The target is an elastic constant C12 of 274.71 GPa, within 9.00 GPa, among 14 crystals of space group P3m1 that contain nitrogen. Each candidate is calculated separately with SevenNet-0 in SevenNet.

The table lists the volume per atom of each candidate from earlier calculations.

| candidate | volume per atom (Å³) |
|---|---|
| In3SbAsN | 26.4 |
| B2PN | 8.7 |
| YAlIn2N4 | 15.4 |
| ZrWN | 14.1 |
| ScAlB2N4 | 9.0 |
| YZr3HfAlN2 | 18.2 |
| ZrHfMoN3 | 11.4 |
| EuSnAsN | 23.4 |
| ScGaIn4N6 | 15.1 |
| ScGaN2 | 13.3 |
| Sc3Al2InN6 | 13.5 |
| AlWN2 | 11.6 |
| Zr2HfTi3N6 | 10.9 |
| VMo7N8 | 10.1 |

Among crystals of space group P3m1 that contain nitrogen, a larger volume per atom mostly goes with lower values of elastic constant C12, according to earlier results. The search uses this.

The first result, for ScAlB2N4, is 173.13 GPa. The value is too low, so B2PN is tried next for its smaller volume per atom of 8.7 Å³. It gives 270.37 GPa. This crystal is the one looked for, found after two runs.